For CoPtO2 (R-3m), the biaxial strain in the (0001) plane is sought at which the basal-plane Drude plasma energy equals 5.833 eV to within 0.010 eV. Each run uses r2SCAN in the unnamed code. The available settings are limited to 0, +1.5, +3 and +4.5 %.

The search begins at +4.5 %, with a result of 5.698 eV.
The first run sat at the limit of the available settings and fell short of the target. The next run, with +1.5 %, gives 5.840 eV.
The target value 5.833 eV is reached within the tolerance, which ends the search.
By interpolation, the setting for exactly 5.833 eV is about +1.65 %.